## Which of the crystals of space group Fm-3m that contain oxygen has the wanted maximum lasting d-shell moment

This page tracks a search among 8 crystals of space group Fm-3m that contain oxygen. The goal is a maximum lasting d-shell moment of 2.92 μB, give or take 0.10 μB. Candidates are calculated one by one with PBEsol+DMFT in w2dynamics. All calculations start from structures relaxed with r2SCAN. The DMFT results are for the paramagnetic state at 600 K.

Earlier calculations give the maximum instantaneous d-shell moment of each candidate. The table below lists them.

| candidate | max. instantaneous moment of a d shell (μB) |
|---|---|
| BaSrNb2O6 | 1.49 |
| KBaV2O6 | 1.51 |
| Ba2TiMoO6 | 2.00 |
| Ba2TiTaO6 | 1.31 |
| Ba2NbFeO6 | 4.73 |
| Ba2FeBiO6 | 3.53 |
| Ba2HfNbO6 | 1.48 |
| Ba2FePbO6 | 3.87 |

Among crystals of space group Fm-3m that contain oxygen, a larger maximum instantaneous d-shell moment mostly goes with a larger maximum lasting d-shell moment. This comes from earlier results. It helps us pick the next candidate.

1. Candidate 1 is Ba2TiTaO6. It gives 0.38 μB.
2. Below target. The next choice is Ba2FeBiO6, with a larger maximum instantaneous d-shell moment of 3.53 μB. Its result is 3.32 μB.
3. Too high. We move to a smaller maximum instantaneous d-shell moment and try Ba2TiMoO6 (2.00 μB). The result is 1.36 μB.

The maximum instantaneous d-shell moment range left open by the search is 2.00 μB to 3.53 μB. This range follows from the results so far and the rule used to pick candidates. There are no untried candidates inside it. The search therefore ends here, after three runs. Of the crystals tried, Ba2FeBiO6 came closest with 3.32 μB.